**Screening cadmium-doped crystals that contain oxygen for a target change in volume per atom**

We searched among 11 cadmium-doped crystals that contain oxygen for one with a change in volume per atom of 3.2 %, within 0.2 %, calculating the change in volume per atom with PBE in VASP for one candidate at a time. The candidates and their distance to the site's neighbours, taken from earlier calculations, are summarised in the following table.

| candidate | crystal structure | defect | mean distance to neighbours (Å) |
|---|---|---|---|
| LuAl2GaO6 | R3 | Cd-doped, cell of 40 atoms | 2.28 |
| ScGaO3 | R3c | Cd-doped, cell of 40 atoms | 2.29 |
| Na2BiSbO6 | R3 | Cd-doped, cell of 40 atoms | 2.43 |
| Cu2S3O12 | R-3 | Cd-doped, cell of 34 atoms | 2.30 |
| Y3ScO6 | R3 | Cd-doped, cell of 30 atoms | 2.37 |
| Li2NbCo3O8 | R-3m | Cd-doped, cell of 28 atoms | 2.27 |
| AlInCu2O4 | R-3m | Cd-doped, cell of 32 atoms | 2.24 |
| ScAlO3 | R3c | Cd-doped, cell of 40 atoms | 2.23 |
| LiAg2AsO4 | I-42m | Cd-doped, cell of 32 atoms | 2.32 |
| Mn2BiSbO6 | R3 | Cd-doped, cell of 30 atoms | 2.29 |
| AlFeBi2O6 | R3 | Cd-doped, cell of 30 atoms | 2.39 |

Among cadmium-doped crystals that contain oxygen, earlier results indicate that a larger distance to the site's neighbours is mostly accompanied by a smaller change in volume per atom. This relation was used to select the next candidate.

The initial calculation, for Cd-doped Y3ScO6, gives 0.2 %.

The value falls short of the target, and we therefore selected Cd-doped Cu2S3O12, whose distance to the site's neighbours of 2.30 Å is smaller. Its calculation gives 2.1 %.

A straight line through the last two results puts the target at a distance to the site's neighbours of about 2.26 Å. Of those left, Cd-doped Li2NbCo3O8 comes nearest (2.27 Å), and it gives 6.6 %.

As the value lies above the target, the search continued with Cd-doped ScGaO3, which has a larger distance to the site's neighbours of 2.29 Å and gives 3.2 %.

Cd-doped ScGaO3 meets the target with 3.2 %, after four runs in total.